This section looks for a crystal among 12 crystals of space group C2/m whose band gap is 2.964 eV, within 0.100 eV. Candidates are calculated one after another with PBEsol in GPAW. Each candidate's mean nearest-neighbour distance comes from earlier calculations and is shown in the following table.

| candidate | mean nearest-neighbour distance (Å) |
|---|---|
| HfNb4N5 | 2.17 |
| Ca2BiSbO6 | 2.09 |
| GePb3 | 3.09 |
| Ge3Te2Se | 2.85 |
| BaSbO3 | 2.19 |
| Pb4Te2SeS | 3.04 |
| Sn6Te2Se3S | 2.95 |
| MgHfTiO5 | 1.95 |
| Al4SiO8 | 1.78 |
| HfNbGa6 | 2.69 |
| Y4HfTi2SnO14 | 2.04 |
| ZrTiSi4 | 2.51 |

Guided by earlier results for crystals of space group C2/m, the search assumes that a larger mean nearest-neighbour distance mostly means a smaller band gap.

Starting with Ca2BiSbO6, the calculation gives 2.228 eV. Too low. The search turns to MgHfTiO5, whose mean nearest-neighbour distance of 1.95 Å is smaller, and finds 2.966 eV. The search ends here, since this crystal meets the target of 2.964 eV.